### Setting the electron mean free path at 300 K of TiRu (CsCl type): a search over pressure

Search over pressure for TiRu (CsCl type). Goal: electron mean free path at 300 K 34.4 nm ± 0.1 nm. Each run uses PBEsol in the unnamed code. Runs are available only at 0, 1.5, 3 and 4.5 GPa.

First run, at 0 GPa: 34.1 nm. The first run used the setting at one end of the range, and its value came out too low. That leaves only the settings on one side, so 3 GPa is tried next. It gives 34.7 nm. A straight line through the last two runs reaches the target at about 1.5 GPa. The nearest available setting, 1.5 GPa, gives 34.4 nm. This meets the target of 34.4 nm within tolerance, so no further runs are needed.